**How we set the lattice parameter c of TaVS5 (I4mm) by changing the pressure**

We used UPET with PET-OMAD-S to work out which pressure gave TaVS5 (I4mm) a lattice parameter c of 10.52 Å, allowing 0.05 Å either way. Only the settings 0, 1, 2, 3 and 4 GPa are admissible for the calculations.

We started at 3 GPa and got 10.23 Å.
Since pressure usually shortens the lattice parameters, and our value was too low, we went to 2 GPa next. It came out at 10.50 Å.
This result was close enough to the target of 10.52 Å, and the search ended after two runs.